My target is a lattice parameter c of 11.41 Å for AgInTe2 (I-42d), with a tolerance of 0.07 Å. I vary the share of Te replaced by S and calculate each setting with PBEsol in SIESTA. Runs are possible only at 0, 25, 50, 75 and 100 %, so the answer has to come from these settings.

My first calculation was at 25 %. The result is 12.44 Å. The value is too high so far. With only one point the direction is unknown, so next I calculated at 75 % and got 11.74 Å. A straight line through the last two runs reaches the target at about 99 %. The nearest available setting is 100 %, which gives 11.41 Å. This result lies within the tolerance, and I ended the search at this point.